One at a time, 11 sheets that contain oxygen are calculated with PBE+D3(BJ) in VASP until one gives an ionisation energy of 7.9 eV within 0.1 eV.

As a starting point, the table below gives the mean nearest-neighbour distance of each candidate from earlier calculations.

\begin{tabular}{lrr}
\hline
candidate & form & mean nearest-neighbour distance (Å) \\
\hline
Li4I2O & 3 layers & 2.19 \\
LiIO4 & 3 layers & 1.84 \\
Sb2S2O & 2 layers & 2.42 \\
AlClO & 3 layers & 2.01 \\
CdI2O6 & single layer & 1.90 \\
CdBiClO2 & 2 layers & 2.24 \\
Bi2BrClO2 & 2 layers & 2.59 \\
SbPO4 & 2 layers & 1.63 \\
AsPO4 & 3 layers & 1.59 \\
NiO2 & 3 layers & 1.88 \\
SI2O6 & single layer & 1.72 \\
\hline
\end{tabular}

Within sheets that contain oxygen, previous results link a larger mean nearest-neighbour distance mostly to a lower ionisation energy. The next candidate is chosen with this in mind.

The first candidate, LiIO4, gives an ionisation energy of 8.7 eV.

A larger mean nearest-neighbour distance is needed, and AlClO (2.01 Å) is calculated next, returning 7.8 eV.

Since this agrees with the target of 7.9 eV, the search ends with this crystal.